**Finding the strain along [001] under uniaxial stress that gives TaNbO5 (Pmn2_1) a target band gap**

We search for the strain along [001] under uniaxial stress that sets the band gap of TaNbO5 (Pmn2_1) to 2.205 eV within 0.002 eV. Each run uses PBEsol in GPAW. Calculations are available only at -3, -1.5, 0, +1.5 and +3 %.

We begin with 0 %, which gives 2.223 eV.

This is above the target. We probe a second setting, +1.5 %, to find the trend. The result is 2.205 eV. It matches 2.205 eV within the tolerance. The search ends after two runs.